# Selecting from films that contain aluminium by work function

Question: which of 13 films that contain aluminium has a work function of 4.814 eV, within 0.050 eV? The work function is calculated for one candidate at a time with PBE in GPAW. Candidates and their mean nearest-neighbour distance from prior calculations:

\begin{tabular}{lrrr}
\hline
candidate & crystal structure & film & mean nearest-neighbour distance (Å) \\
\hline
BaAl4(100) & – & 9 Å, Al at the surface & 2.86 \\
Ti2Al3Ru5(110) & – & 11 Å, Ti at the surface & 2.58 \\
AlGaAu(110) & half-Heusler & 4.3 Å & 2.65 \\
Ba3Al3SiGe2(10-10) & R32 & 6.6 Å & 2.80 \\
Al3SbAs2(010) & Imm2 & 6.3 Å & 2.51 \\
Al3Cu2(0001) & – & 12 Å, Cu at the surface & 2.61 \\
AlGa(10-10) & R-3m & 6.7 Å & 2.84 \\
VAl(110) & P4/mmm & 7.6 Å & 2.61 \\
Al2Cu(110) & Immm & 4.5 Å & 2.69 \\
ZnAl4Pd(100) & I422 & 12.4 Å & 2.57 \\
AlNi(001) & Pmmn & 5.1 Å & 2.42 \\
MgAl2(0001) & – & 7 Å, Al at the surface & 2.96 \\
Al7Cu(010) & Cmmm & 11.5 Å & 2.71 \\
\hline
\end{tabular}

Guide for the search: in films that contain aluminium, earlier results pair a larger mean nearest-neighbour distance mostly with a smaller work function.

First candidate: MgAl2(0001), with a work function of 4.056 eV.

Being below the target, this result points to a crystal with a smaller mean nearest-neighbour distance. Al7Cu(010), whose mean nearest-neighbour distance is 2.71 Å, gives 4.135 eV.

A smaller mean nearest-neighbour distance should raise the result. Candidate Al3SbAs2(010) (2.51 Å) gives 4.904 eV.

A linear estimate through the last two points gives a mean nearest-neighbour distance of about 2.53 Å. Candidate ZnAl4Pd(100) (2.57 Å) is nearest and gives 4.277 eV.

No crystal found. The results and the search rule place the mean nearest-neighbour distance of the wanted crystal between 2.51 Å and 2.57 Å. None of the remaining untried candidates lies in that interval. Nearest value: 4.904 eV, for Al3SbAs2(010).